To find the strain along [100] under uniaxial stress at which the mean nearest-neighbour distance of TaWO4 (P-42_1m) comes to 2.005 Å (within 0.001 Å), I ran r2SCAN calculations in VASP 6.6.1. As for the grid, it covers -3, -1.5, 0, +1.5 and +3 % and nothing in between, since no other settings could be run.

First try: 0 %, which gives 1.995 Å. So far the result is too low, and stretching a crystal usually moves its atoms apart. That points to +3 %, and running it gave 2.004 Å. That matches 2.005 Å within tolerance, so the search is done.